Screening crystals of space group Imm2 that contain oxygen by volume per atom

Among 11 crystals of space group Imm2 that contain oxygen, which one has a volume per atom of 11.16 Å³ (within 0.20 Å³)? We compute candidates singly with SevenNet-l3i5 in SevenNet.

The mean atomic mass is known beforehand for every candidate, as the table shows.

```
candidate     mean atomic mass (u)
ZrAl2PbO6                     44.8
MgHfAl2O6                     35.3
SiGeSn2O8                     38.8
KLaRu2O6                      47.6
Mg2Hg3O5                      73.0
BaHfAl2O6                     46.6
SiGeSnPbO8                    46.2
CaHfAl2O6                     36.9
Ta2Sn2Pb4O13                  77.9
Ba3SrNi4O8                    53.9
Zn3Cd2O5                      50.1
```

We let earlier results guide the choice: for crystals of space group Imm2 that contain oxygen, the volume per atom is mostly larger where the mean atomic mass is higher. A first calculation for MgHfAl2O6 yields 9.73 Å³. The result falls short of the target. Next comes ZrAl2PbO6, whose mean atomic mass is higher at 44.8 u, and it yields 10.85 Å³. A linear estimate from the last two results suggests a mean atomic mass of roughly 47.4 u. The closest remaining candidate is KLaRu2O6 (47.6 u), which yields 12.55 Å³. Fitting a straight line to the last two results places the target at a mean atomic mass of about 45.3 u. SiGeSnPbO8, at 46.2 u, is the closest of those left, and its result is 11.08 Å³. That matches the target 11.16 Å³ within the tolerance, and the search stops at this crystal after four runs.